Finding the thickness of a film with (11-20) faces at which ZrTiN2 (R-3m) reaches a set work function

For ZrTiN2 (R-3m) I look for the thickness of a film with (11-20) faces that brings the work function to 2.81 eV, give or take 0.02 eV, using PBEsol in Quantum ESPRESSO. My calculations are restricted to 4.7, 6.2, 7.8 and 9.3 Å, so the answer has to come from those runs.

At 4.7 Å the first run gives 3.08 eV. My first run was at one end of the range of settings, and its value came out too high. That leaves only settings on one side, so I ran 6.2 Å next. It gives 2.96 eV.

That moved the right way but not far enough, so I go further, to 7.8 Å. It gives 2.82 eV. This is close enough to 2.81 eV, and the search ends.

Table of all runs so far, in the order made:

```json
[
  {"thickness (Å)": 4.7, "work function (eV)": 3.08},
  {"thickness (Å)": 6.2, "work function (eV)": 2.96},
  {"thickness (Å)": 7.8, "work function (eV)": 2.82}
]
```